To find a crystal with a minimum direct gap of 4.48 eV (within 0.07 eV) among 10 crystals that contain tantalum, I ran PBE0 calculations in VASP, one candidate after another. Bear in mind that the structures were relaxed with a different method, PBEsol, before these runs.

The mean atomic mass of each candidate, which was already available, is shown in the table that follows.

```
candidate  structure  mean atomic mass (u)
K2TaNbO6       Fm-3m                  44.8
TaCu3Se4       P-43m                  85.9
ScTaO4         P-4m2                  48.3
Ba2TaBiO6       Pmm2                  76.1
Sr2TaInO6      Fm-3m                  56.7
LaTaO4         P-4m2                  64.0
Ba2ScTaO6       Pmm2                  59.7
Ta2Te2Se9       Fdd2                 102.1
YTaO4          P-4m2                  55.6
TaNbO5            Pm                  50.6
```

Among crystals that contain tantalum, a higher mean atomic mass usually goes with a smaller minimum direct gap, at least in earlier results. That steered which candidates I picked.

For ScTaO4, the first candidate, the minimum direct gap came out as 5.17 eV. With the result too high, I turned to Ba2ScTaO6, which has a higher mean atomic mass (59.7 u), and obtained 3.39 eV. A linear estimate from the last two points suggests a mean atomic mass of roughly 52.7 u. The closest remaining candidate is TaNbO5 at 50.6 u, which gave 4.50 eV. So this is the crystal in question, and the search ended after three runs.